Sought: the strain along [100] under uniaxial stress at which MgZnO2 (Pmc2_1) has a transverse strain of −0.6 %, within 0.1 %. Calculations with LDA in CP2K 2026.2. Runs are possible only at -1.6, -0.8, +0.8 and +1.6 %.

At +0.8 %: −0.3 %. The value so far is too high. Since a crystal that is stretched in one direction usually shrinks across it, the next setting is +1.6 %, which gives −0.6 %. The search is complete after two runs, as this result lies within tolerance.